The question is which of 11 crystals that contain copper reaches a mean nearest-neighbour distance of 2.746 Å, with a tolerance of 0.030 Å. Candidates are calculated individually with LDA in VASP 6.6.1.

The following table gives the known mean atomic mass of each candidate.

| candidate | structure | mean atomic mass (u) |
|---|---|---|
| AlCuRh2 | P4/mmm | 74.1 |
| CuRh | Cmmm | 83.2 |
| CuAuSb2 | Cmmm | 126.0 |
| CuAuSn2 | R-3 | 124.5 |
| Cu3N | ReO3 type | 51.2 |
| SrCaCuO3 | Imm2 | 39.9 |
| ZnCuO2 | P-4m2 | 40.2 |
| CuPtMo2 | Pmm2 | 112.6 |
| NiCu4 | C2/m | 62.6 |
| CdCu2SnSe4 | I-42m | 84.3 |
| GaCuSe2 | I4_1/amd | 72.8 |

In earlier results for crystals that contain copper, the mean atomic mass and the mean nearest-neighbour distance mostly rise together: a higher mean atomic mass comes with a larger mean nearest-neighbour distance. This is used to select candidates.

Starting with CdCu2SnSe4, the result is 2.426 Å. Below target. Next is CuPtMo2, chosen for its higher mean atomic mass (112.6 u), with the result 2.647 Å. Fitting a straight line to the last two points gives a target mean atomic mass near 125.3 u. CuAuSb2, with 126.0 u, is the nearest candidate left and gives 2.741 Å. This crystal is the one that was looked for, and the search ends here.